Here I determine the strain along [001] under uniaxial stress at which NaTaO3 (Pnma) reaches a density of 6.99 g/cm³, within 0.01 g/cm³, by calculation with PBE in VASP. Runs are only possible at -2, -1, 0, +1 and +2 %.

I start at 0 %, which gives 6.90 g/cm³.

So far the value is too low. From physics, stretching a crystal usually lowers its density. I therefore continue with −2 %, and the result is 6.99 g/cm³. I am now within the tolerance of the target and stop after two runs.